The question for Al4SbAs3 (P-43m) is this: at which share of Al replaced by Ga does its formation energy come to -0.31 eV/atom, within 0.01 eV/atom? Calculations with PBE in GPAW will tell us. In answering this, we are restricted to the settings at which a run can be made, namely 0, 25, 50, 75 and 100 %.

Starting at 50 %, we obtain -0.33 eV/atom. This is too low, and a single run does not tell us which way to move, so we make a second run at 25 %. It gives -0.36 eV/atom.

By a linear estimate from the last two runs, the target should lie at about 67 %. The run at 75 %, the nearest setting available, gives -0.31 eV/atom. That falls within the tolerance, so no further runs are needed, and the search is complete after three runs.